**Share of Sb replaced by As needed to reach a target mean nearest-neighbour distance in LiAgSnSb2 (P-4m2)**

The task is to find the share of Sb replaced by As at which LiAgSnSb2 (P-4m2) has a mean nearest-neighbour distance of 2.679 Å, to within 0.003 Å. The calculations use PBE in Quantum ESPRESSO. The data set covers the settings 0, 25, 50, 75 and 100 % and no others.

At 100 %, the starting point, the result is 2.671 Å. Run one used an extreme setting and fell short of the target. With only one direction left to try, 50 % came next and gave 2.712 Å. The runs at 50 % and 100 % lie on either side of the target. At 75 %, between them, the value is 2.678 Å. This is within the tolerance, so the search ends here. For reference, interpolating between the runs gives about 74.3 % as the setting for exactly 2.679 Å.